Screening crystals that contain lead for a target formation energy

Which of 10 crystals that contain lead has a formation energy of -1.79 eV/atom, within 0.07 eV/atom? We calculated the formation energy with PBE in the unnamed code, one candidate at a time.

As a starting point, the table below lists the mean nearest-neighbour distance of each candidate as obtained in earlier calculations.

```
candidate  structure  mean nearest-neighbour distance (Å)
Si3PbO8         Cmmm                               1.8320
InPt5Pb       P4/mmm                               2.8404
BaMnPbAs        Imm2                               2.9281
MgPbS2          P3m1                               2.5694
YInPb2Te5       P2_1                               2.9627
SiGe2Pb        P-4m2                               2.5456
SrRu2PbO6      I-42m                               2.1197
TiSnPb2O6       Pmm2                               2.0608
PbSe       rock salt                               3.1094
ZnPb2F6       I4/mmm                               2.2462
```

Earlier results establish a tendency within crystals that contain lead: those with a larger mean nearest-neighbour distance mostly have a higher formation energy. The candidates were chosen with this in mind.

1. The first candidate, SrRu2PbO6, gives a formation energy of -1.35 eV/atom.
2. To lower the result, we selected a crystal with a smaller mean nearest-neighbour distance: Si3PbO8, at 1.8320 Å. Its calculation yields -1.96 eV/atom.
3. A straight line through the two most recent results meets the target at a mean nearest-neighbour distance near 1.9122 Å. The nearest remaining candidate, TiSnPb2O6 with 2.0608 Å, gives -1.82 eV/atom.

As this value matches the target within the tolerance, the search ends with this crystal, after three runs in total.